# How the share of Si replaced by Sn was adjusted to set the lattice parameter c of SiGe3 (Cm)

The task was to find the share of Si replaced by Sn that brought the lattice parameter c of SiGe3 (Cm) to 9.63 Å, within 0.02 Å. Each run was a PBEsol calculation done in GPAW 26.7.0. We could only run calculations at 0, 33.3, 66.7 and 100 %, so we limited the search to these settings.

The first run, at 66.7 %, gave 9.77 Å. We were above the target and did not yet know the direction, so we tested 0 %. The result was 9.46 Å. A linear estimate from the last two runs put the target near 37 %. We used 33.3 %, the closest setting we could take, and obtained 9.63 Å. Since this was close enough to the target of 9.63 Å, no further runs were needed.